# Adjustment of biaxial strain in the (0001) plane for a prescribed effective hole mass of CaCO3 (R-3c)

The biaxial strain in the (0001) plane at which the effective hole mass of CaCO3 (R-3c) comes to 2.603 mₑ, within 0.007 mₑ, is sought. Calculations were performed with r2SCAN+D4 in VASP 6.6.1. No settings other than -0.8, 0, +0.8 and +1.6 % were considered in the calculations.

The search is started at 0 %, where 2.643 mₑ is obtained. The value is too high. Since one run does not show which way to go, a second run is made at +1.6 %. It gives 2.743 mₑ. A linear estimate through the last two results gives about −0.64 %. The closest available setting, −0.8 %, is used next and yields 2.599 mₑ. The deviation from the target is within the tolerance. The search was therefore closed.